This section finds, by PBEsol calculations in Quantum ESPRESSO 7.5, the biaxial strain in the (10-10) plane at which the volume per atom of Li9P2N (R-3m) comes within 0.1 Å³ of 15.3 Å³. Calculations are available only at -3, -1.5, 0, +1.5 and +3 %.

Run 1: 0 %, result 16.3 Å³. It is known that stretching a crystal usually gives it more volume. As the value so far is too high, the search continued with −1.5 %. The result was 15.8 Å³. A straight line through the last two runs reaches the target at about −3.0 %. The nearest available setting is −3 %, which gives 15.4 Å³. This satisfies the tolerance for the target value 15.3 Å³, and the search ends after three runs.